The task is to find which of 14 crystals that contain iridium has a formation energy of -0.4870 eV/atom, within 0.0400 eV/atom. The formation energy is computed with PBEsol in VASP, one candidate at a time. We already have the mean atomic mass for all candidates, as listed here.

```
candidate,structure,mean atomic mass (u)
Al4NiPt2Ir,Pmm2,94
Ti7IrSi8,Pm,47
Al3CoIr2,C2/m,87
Co5Ir3,Fmm2,109
CoIr3Si4,Pm,93
CoIr2RuSi8,P4mm,64
Ir6GeAs,R-3m,163
PtIr3,Imm2,193
NbAlIr2,P4/mmm,126
Fe2CoPt2Ir3,Pmm2,142
ScZrIr4,F-43m,151
FeNiIr2,P-6m2,125
NbRhIr2O8,Imm2,59
CoNi2IrSi4,Pm,60
```

Among crystals that contain iridium, a higher mean atomic mass has mostly gone with a higher formation energy in earlier results, and this guides which candidate to try next.

1. Starting with Ti7IrSi8, we obtain -0.7759 eV/atom.
2. Too low. We move to a crystal with a higher mean atomic mass, namely CoNi2IrSi4 (60 u), which gives -0.6337 eV/atom.
3. According to a straight line through the two most recent results, the target corresponds to a mean atomic mass of about 73 u. The candidate closest to this value is CoIr2RuSi8, with 64 u, and it produces -0.4955 eV/atom.

This crystal meets the target of -0.4870 eV/atom within the tolerance, so it is the one we were looking for, found after three runs.